For NbVCN (P3m1), the goal is a Fermi velocity of 3.45 ×10⁵ m/s, with a tolerance of 0.02 ×10⁵ m/s. The setting to vary is the biaxial strain in the (0001) plane, and each run is a PBEsol calculation in Quantum ESPRESSO. The available runs cover -3, -1.5, 0, +1.5 and +3 % and nothing in between.

The search opens at 0 %, where the result is 3.61 ×10⁵ m/s. That is too high, and a single run does not show which way to go, so a second run follows at +3 %. It gives 3.46 ×10⁵ m/s. The value meets the target of 3.45 ×10⁵ m/s within the tolerance. The search is complete after two runs.